To find at which thickness of a film with (101) faces the surface energy of WGe2 (I4/mmm) comes to 1.507 J/m², within 0.008 J/m², we ran calculations with r2SCAN+SOC in the unnamed plane-wave code. Only the settings 6.1, 9.2, 12.3 and 15.3 Å can be used for the calculations.

The search begins at 6.1 Å. The result is 1.633 J/m². The starting setting sat at the edge of what is available, and the value it produced is too high. That leaves only settings on one side. Running 12.3 Å next gives 1.481 J/m². With the target between the results at 6.1 Å and 12.3 Å, the run at 9.2 Å comes next and gives 1.501 J/m². At 9.2 Å, the result is 1.501 J/m², which meets the target. The search took three runs.

The following table gives each run in turn, in the same order as the calculations were done.

```
thickness (Å)	surface energy (J/m²)
6.1	1.633
12.3	1.481
9.2	1.501
```